The question is at which biaxial strain in the (010) plane the maximum zone-centre phonon frequency without LO shift of Zn3HgS4 (Pm) equals 327 cm⁻¹, to within 1 cm⁻¹. It is answered by PET-OMAD-S calculations carried out in UPET. Runs are available only at the following settings: 0, +1, +2 and +3 %.

The initial calculation at 0 % yields 338 cm⁻¹.

The first run used a setting at one end of the available range and gave a value above the target. Only settings on one side remain. The next run uses +2 % and gives 326 cm⁻¹.

The result agrees with the target of 327 cm⁻¹ within the tolerance. The search is complete after two runs.

Between the calculated points, 327 cm⁻¹ would be reached near +1.83 %, as obtained by interpolation.